Calculations with PBEsol in VASP 6.6.1 are run on 10 crystals that contain tellurium in turn. The aim is an effective electron mass of 0.060 mₑ. The tolerance is 0.010 mₑ. The following table lists the minimum direct gap of each candidate. These values come from earlier calculations.

| candidate | structure | minimum direct gap (eV) |
|---|---|---|
| K3NaTe2O6 | P-3 | 3.77 |
| NaSbTeSe | R3m | 1.20 |
| MgZnHgTe3 | Imm2 | 0.67 |
| Zn3Te2Se | I-4m2 | 1.02 |
| ZnPbTe2 | R3m | 1.42 |
| Zn2TeSe | P2 | 0.43 |
| CdPb4Te4S | R3m | 0.57 |
| Mg4Te3Se | P-43m | 2.05 |
| K2TeI3Cl3 | R3m | 1.96 |
| SnPb4Te5 | I4/mmm | 0.40 |

Earlier results cover crystals that contain tellurium. They show that a larger minimum direct gap mostly comes with a larger effective electron mass. The workflow uses this to pick candidates.

The search starts with ZnPbTe2. The result is 0.383 mₑ. The target is lower than this result. The next choice is Zn2TeSe, whose minimum direct gap is smaller, at 0.43 eV. It gives 0.059 mₑ. The sought crystal has been found. No further candidates are checked.